The aim is to find the biaxial strain in the (0001) plane at which the minimum direct gap of Ti4NiPt3Ge4 (R3m) comes to 1.213 eV, within 0.008 eV. Calculations with PBEsol in VASP 6.6.1 are used for this. Runs can be carried out at the following settings only: -1.5, 0, +1.5 and +3 %.

Starting at +1.5 %, the result is 1.161 eV. Too low. With one run only, the direction is unclear, and a second run at +3 % is made. It yields 1.057 eV. The direction was wrong, and so the next run is made at 0 %. It yields 1.212 eV. The target is 1.213 eV, and this result falls within the tolerance. The search ends after three runs.

A summary of the runs, in the sequence in which they were made, is given below.

| strain (%) | minimum direct gap (eV) |
|---|---|
| 1.5 | 1.161 |
| 3 | 1.057 |
| 0 | 1.212 |